Goal of this workflow: a width of the top valence band of 2.74 eV (within 0.02 eV) for MgSe (rock salt), reached by adjusting the isotropic strain. Each run is an LDA calculation in the unnamed code. You can choose from -2.5, -1, -0.5, 0, +0.5, +2 and +3 %. Other settings cannot be run.

To begin, we calculate at 0 %. The result is 2.68 eV. That is too low, and one run does not tell us which way to go, so we try +0.5 % next. It gives 2.64 eV.

That moved away from the target. We go the other way, to −0.5 %, and get 2.73 eV. This is within the tolerance of the target, so the search stops here.